Which of 9 crystals that contain palladium has a mean nearest-neighbour distance of 2.6025 Å, within 0.0100 Å? Candidates were calculated one at a time using r2SCAN in the unnamed code. Known values of the mean atomic mass for the candidates are tabulated below.

```
candidate      structure  mean atomic mass (u)
CoNi2PdSi2Ge2         Pm                  60.5
AlPd           CsCl type                  66.7
ZrHfPd6           P4/mmm                 113.5
Fe2Co3Ni2Pd         Pmmm                  64.0
NiPdGe2           Pmc2_1                  77.6
InPd             WC type                 110.6
Sc4Pd3PtSb4        P-43m                  98.4
Zr3Al3Cu2Pd        P-62m                  65.3
BePd           CsCl type                  57.7
```

The choice was guided by earlier results for crystals that contain palladium, among which a higher mean atomic mass mostly went with a larger mean nearest-neighbour distance.

Run one was done for InPd and gave 2.7706 Å. Too high. The next candidate, NiPdGe2, had a lower mean atomic mass (77.6 u) and gave 2.3957 Å. The last two results, joined by a straight line, indicated a mean atomic mass of roughly 95.8 u. The next candidate was Sc4Pd3PtSb4 (98.4 u), giving 2.7411 Å. Result: no crystal found. The rule used for the search, together with the results obtained, indicated a mean atomic mass between 77.6 u and 98.4 u. None of the candidates not yet tried lay within those limits. The closest was Sc4Pd3PtSb4, at 2.7411 Å. In total, three runs were made.